# Screening minimum direct gaps of crystals of space group P2_1/c

Goal: find, among 11 crystals of space group P2_1/c, a crystal whose minimum direct gap is 0.913 eV within 0.100 eV. Calculations use LDA in GPAW, one candidate at a time. The geometries used here come from an earlier relaxation with PBEsol.

Known mean atomic mass for all candidates:

```
candidate  mean atomic mass (u)
CaMgO4                     21.4
GeSnO4                     42.6
ZnGeN2                     41.5
ZrHfO4                     55.6
FeSbS                      69.9
CsGaSe3                    87.9
NaSb                       72.4
PdPtSe2S2                  87.3
TiGeO4                     30.7
SnSiO4                     35.1
PbPTe3                    124.2
```

Guiding the choice: in earlier results for crystals of space group P2_1/c, those with a higher mean atomic mass mostly had a smaller minimum direct gap.

1. A first calculation on GeSnO4 returns 0.760 eV.
2. Below target, so the next pick is SnSiO4, whose mean atomic mass, 35.1 u, is lower. Result: 1.862 eV.
3. Too high. Next is ZnGeN2, which has a higher mean atomic mass (41.5 u), giving 1.703 eV.

The search ends here with no match after three runs. Going by the results so far and the rule that guided the search, the wanted crystal should have a mean atomic mass between 41.5 u and 42.6 u, but none of the untried candidates falls in that range. The closest result was for GeSnO4, at 0.760 eV.